# Identifying a crystal with the target formation energy among crystals of space group P-3m1

The aim is to find, among 10 crystals of space group P-3m1, a crystal whose formation energy is within 0.050 eV/atom of −1.590 eV/atom. Each candidate is calculated in turn with PBEsol in SIESTA.

The table gives the known mean atomic mass of each candidate.

```
candidate,mean atomic mass (u)
Cs2InCuCl6,65.69
V4AsPC2,41.71
Zr4Al2CN,55.61
Mg2PbS3,58.66
Ba2TiNbS6,60.78
In2AuSb3,131.98
BaZn2P2,66.01
SrMg2Bi2,110.84
LaScAl2O6,33.38
Ti2VC2N,30.78
```

For crystals of space group P-3m1, earlier results indicate that the formation energy is mostly higher where the mean atomic mass is higher. This guides the choice.

Ba2TiNbS6 comes first and gives −1.890 eV/atom. A higher mean atomic mass should raise the result, so Cs2InCuCl6 (65.69 u) is calculated next, giving −1.573 eV/atom. This crystal matches the target of −1.590 eV/atom within tolerance and is the one sought, found after two runs.